# A screen of crystals of space group P3m1 for a target estimated Vickers hardness

Among 10 crystals of space group P3m1, one with an estimated Vickers hardness of 11.05 GPa is sought. The tolerance is 0.50 GPa. Calculations run one by one with the unnamed plane-wave code and PBE. The following table shows the bulk modulus for each candidate. The values come from earlier calculations.

| candidate | bulk modulus (GPa) |
|---|---|
| GaBP2 | 103.10 |
| AlIn2AsP2 | 61.51 |
| Al3GaIn2P6 | 72.49 |
| SiGe7 | 61.20 |
| GaAlN2 | 183.52 |
| AlBN2 | 244.19 |
| Al2InSbP2 | 60.81 |
| GaIn2As2P | 54.62 |
| Al2AsP | 74.50 |
| AlBP2 | 102.50 |

Among crystals of space group P3m1, a higher bulk modulus mostly goes with a higher estimated Vickers hardness. This rule comes from earlier results. It is used to pick the next candidate.

For GaAlN2, the first candidate, the estimated Vickers hardness is 16.81 GPa.

The target is lower. Hence AlBP2 is tried, whose bulk modulus is lower at 102.50 GPa. Its value is 10.75 GPa.

This crystal meets the target of 11.05 GPa. The search ends here.